Among 11 crystals of the CsCl type, one with a minimum direct gap of 8.045 eV within 0.200 eV is sought. Candidates are calculated one after the other with HSE06@PBE using GPAW 26.7.0. The calculations were performed on crystal structures that had first been relaxed with PBE.

For all candidates, the mean atomic mass is known in advance and is given below.

| candidate | mean atomic mass (u) |
|---|---|
| CsCl | 84 |
| CsI | 130 |
| NaF | 21 |
| RbAu | 141 |
| RbI | 106 |
| InI | 121 |
| RbF | 52 |
| NaBr | 51 |
| CsBr | 106 |
| CsAu | 165 |
| KI | 83 |

In selecting candidates, use is made of the observation, based on earlier results for crystals of the CsCl type, that a higher mean atomic mass is mostly associated with a smaller minimum direct gap.

For CsAu, the first crystal considered, the minimum direct gap comes out as 1.974 eV.

This value is too low, so a crystal with a lower mean atomic mass is considered next: NaBr, whose mean atomic mass is 51 u. It gives 4.548 eV.

The result is below the target, which points to a crystal with a lower mean atomic mass. For NaF, with a mean atomic mass of 21 u, the value obtained is 8.142 eV.

The result matches the target of 8.045 eV within the tolerance, so this crystal is identified as the one sought.